Target: a density of 5.429 g/cm³ for GaInSb2 (P3m1), within 0.008 g/cm³. To get there, the strain along [1-100] under uniaxial stress is changed and each run is calculated in VASP with PBE. Runs can be done only at -3, -1.5, 0, +1.5 and +3 %.

First run at 0 %: 5.344 g/cm³.

So far the value is too low. Known from physics: stretching a crystal usually lowers its density. Next run uses −3 % and gives 5.426 g/cm³. This meets the target of 5.429 g/cm³. Search ends.